Here we search for one setting. What biaxial strain in the (10-10) plane brings the mean nearest-neighbour distance of MoP (WC type) to 2.4685 Å? We accept any result within 0.0010 Å. The runs use GPAW 26.7.0 with PBEsol. Keep in mind that we cannot pick any setting we like. Runs exist for 0, +1.5, +3 and +4.5 % and nothing else.

We begin with a run at +1.5 %. It returns 2.4496 Å. We are too low at the moment. Recall that stretching a crystal usually moves its atoms apart. This points us to +3 %, which gives 2.4590 Å. A linear estimate gives about +4.5 %. We pick +4.5 %, the closest available setting. The run gives 2.4681 Å. That is within the tolerance, so the search ends.